## Screening crystals that contain aluminium for shear modulus

We seek, among 15 crystals that contain aluminium, a crystal whose shear modulus is 98.93 GPa to within 3.00 GPa. Each candidate is calculated in turn using PET-OMat-S in UPET 0.3.1. Earlier calculations give the following values of volume per atom for the candidates.

| candidate | structure | volume per atom (Å³) |
|---|---|---|
| Al4Co3 | Cm | 13.0 |
| AlGa4In3N8 | Pm | 13.1 |
| HfTaAl4Co6 | Pmm2 | 12.9 |
| Al8CoNi3 | Pm-3m | 15.2 |
| Al4GaCo5 | P4/mmm | 11.7 |
| AlIn2SbAs4 | P3m1 | 29.2 |
| Al2In2AsN5 | R3m | 13.5 |
| Ti3Al3Ru2 | Pmm2 | 15.1 |
| NbAl10W | P312 | 15.8 |
| AlIn2N3 | P-3m1 | 11.5 |
| Al4NiPt2Ru | Pmmm | 13.7 |
| AlGa3In2P6 | Pm | 22.6 |
| Al3CoNi2 | P2_1/m | 11.9 |
| AlCuRh | P3m1 | 13.7 |
| AlGaS3 | Cc | 22.7 |

The choice is guided by a trend seen in earlier results for crystals that contain aluminium: a larger volume per atom mostly comes with a lower shear modulus. For HfTaAl4Co6, the first candidate, the calculation gives 66.49 GPa. The result falls short of the target. We therefore choose AlIn2N3, whose volume per atom is smaller (11.5 Å³), and obtain 104.72 GPa. Linear estimate from the last two points: a volume per atom of about 11.7 Å³. The closest remaining candidate is Al4GaCo5, at 11.7 Å³, which gives 92.40 GPa. The search for a crystal with 98.93 GPa ends without a match. The rule and the results so far place the required volume per atom between 11.5 Å³ and 11.7 Å³. No untried candidate has volume per atom in this range. The closest of the computed values was that of AlIn2N3, namely 104.72 GPa.